Finding the strain along [010] under uniaxial stress that gives ReW3 (Immm) a target Fermi velocity

Calculations with PBEsol in Quantum ESPRESSO are used to find out at which strain along [010] under uniaxial stress the Fermi velocity of ReW3 (Immm) equals 6.240 ×10⁵ m/s, to within 0.007 ×10⁵ m/s. Calculations are possible at -1.6, -0.8, 0, +0.8 and +1.6 %. Settings in between these values are not covered.

A first run is made at 0 %. It gives 6.264 ×10⁵ m/s. The value is too high. Since one run alone does not tell which direction lowers it, a second run follows at −1.6 %, giving 6.330 ×10⁵ m/s. A linear estimate from the last two results places the target near +0.58 %. The next run is therefore at +0.8 %, the closest setting available, and it gives 6.235 ×10⁵ m/s. That is close enough to the target of 6.240 ×10⁵ m/s, and the search stops after three runs.